Screening crystals that contain oxygen for a required density

The task is to find which of 11 crystals that contain oxygen has a density of 8.3 g/cm³, within 0.2 g/cm³. The density is computed with PBE in VASP, one candidate at a time.

The candidates and their known mean atomic mass are listed below.

```
candidate            mean atomic mass (u)
SrCaZrTiO6 (P4/n)                    36.3
SnPbB2O6 (R-3)                       44.4
Lu3TaO7 (Cmmm)                       74.4
VBrO2 (P4/mmm)                       40.7
Ba2Sn3PbO9 (P4/mmm)                  65.5
In2TeO2 (I4/mmm)                     77.8
SiGeSn2O8 (P2/m)                     38.8
Ti2SnPbO6 (P4/mmm)                   51.8
TiSnPb2O6 (R3m)                      67.7
GeO2 (Pnma)                          34.9
RuPbO3 (Imma)                        71.3
```

Among crystals that contain oxygen, a higher mean atomic mass has mostly gone with a higher density in earlier results, and this guides which candidate to try next.

1. Starting with RuPbO3, we obtain 9.4 g/cm³.
2. Since the value is too high, the next choice is Ba2Sn3PbO9, whose mean atomic mass of 65.5 u is lower. It yields 7.5 g/cm³.
3. A straight line through the last two results suggests a mean atomic mass near 67.9 u. TiSnPb2O6, at 67.7 u, is the nearest remaining candidate and yields 8.3 g/cm³.

This is close enough to the target, and the search among the candidates ends here after three runs.